We search 9 crystals of space group R-3m for an elastic constant C33 of 112.4 GPa within 10.0 GPa. The elastic constant C33 of each candidate is calculated separately with PET-OMAD-S in UPET.

Earlier calculations provide the volume per atom for every candidate. The following table collects these values.

| candidate | volume per atom (Å³) |
|---|---|
| BaTiF6 | 14.19 |
| Zr3Hf2N5 | 11.62 |
| InAlN2 | 10.38 |
| Ca4Cu2PbBi | 25.34 |
| NaCoO2 | 9.30 |
| YOF | 12.89 |
| Ti2PN | 11.95 |
| MgGeO2 | 11.22 |
| LuOF | 12.70 |

Among crystals of space group R-3m, a larger volume per atom mostly goes with a lower elastic constant C33. This is known from earlier results. We use it to choose the next candidate. The search starts with LuOF, which gives 175.0 GPa. Too high a result calls for a larger volume per atom. The candidate BaTiF6, at 14.19 Å³, gives 110.2 GPa. The result agrees with the target of 112.4 GPa within the tolerance. This crystal is the one looked for.